The task: find the pressure at which Zr2CrMo5N8 (P2/m) has a lattice parameter a of 4.9541 Å, within 0.0020 Å. We use r2SCAN in VASP for each run. The calculations can be done at 0, 3, 6 and 9 GPa. No other settings are available.

First run: at 0 GPa, we get 4.9866 Å. With the value too high, we look to what we know: pressure usually shortens the lattice parameters. This points to 3 GPa, which gives 4.9699 Å.

The linear estimate from the last two runs is about 5.8 GPa. The nearest setting is 6 GPa. There we get 4.9540 Å. This is close enough to the target of 4.9541 Å, and we stop after three runs.